Finding the pressure that gives K2CuBiBr6 (Fm-3m) its target minimum direct gap

The question for K2CuBiBr6 (Fm-3m) is at which pressure its minimum direct gap reaches 1.624 eV, within 0.010 eV. We answer it with PBE calculations in GPAW. For this study, runs are limited to 0, 1, 2 and 4 GPa, with nothing in between.

First up is 0 GPa, giving 1.482 eV.

Too low at the very first setting, which was already at the edge of the range. So the search can only continue on one side, and 2 GPa is the next stop. It returns 1.623 eV. That is inside the tolerance, so the search stops here after two runs.